## Finding the biaxial strain in the (0001) plane that gives MgGeN2 (P3m1) a chosen mean nearest-neighbour distance

The question is which biaxial strain in the (0001) plane brings the mean nearest-neighbour distance of MgGeN2 (P3m1) to 1.888 Å, within 0.001 Å. Calculations with LDA in SIESTA 5.4.2 answer it. The available settings are -0.8, 0, +0.8 and +1.6 %. No others can be run.

The search starts at 0 %. The result is 1.875 Å.

So far the result is too low. Since stretching a crystal usually moves its atoms apart, the next setting is +0.8 %. It gave 1.882 Å.

Fitting a straight line to the last two points puts the target at about +1.49 %. The run at +1.6 %, the nearest option, gives 1.888 Å.

The value falls inside the tolerance. The search took three runs in all.